**Finding the biaxial strain in the (001) plane at which TiSi3C4 (P-4m2) reaches a set effective hole mass**

Question: which biaxial strain in the (001) plane gives TiSi3C4 (P-4m2) an effective hole mass of 1.296 mₑ, within 0.010 mₑ? It is answered by runs with GFN1-xTB in tblite 0.8.0. Runs can be done only at -2, -1, 0 and +1 %.

At 0 %, the first run gives 1.224 mₑ. The result lies below the target. To find the direction, a second run is made at +1 %: 1.300 mₑ. Since this lies within the tolerance of the target value, no further runs are needed.